For Sr2TaAlO6 (P4/mmm), which biaxial strain in the (001) plane brings the volume per atom to 11.7 Å³, within 0.1 Å³? We calculate it with PBEsol, using VASP 6.6.1. Any run has to use one of -2, -1, 0, +1 and +2 %. Settings in between are not available.

Starting from +1 %, we obtain 12.2 Å³. So far the result is too high. The physics helps here: stretching a crystal usually gives it more volume. Following that, we run -1 % and obtain 11.9 Å³. A straight line through the last two runs reaches the target at about -2.3 %. The nearest available setting is -2 %, and it gives 11.7 Å³. The result matches 11.7 Å³ within the tolerance, which ends the search after three runs.